The question here is at which biaxial strain in the (0001) plane the volume per atom of NbSe2 (R3m) reaches 20.3 Å³, within 0.1 Å³. We answer it with PBE+D3(BJ) calculations in GPAW. Keep in mind that runs are possible only at -4.5, -3, -1.5 and 0 %, and at no other setting.

A first run at 0 % gives 20.9 Å³. Here the physics tells us where to go: stretching a crystal usually gives it more volume. Our value is too high, so we step to -1.5 % and get 20.3 Å³. Close enough, so no further runs are needed.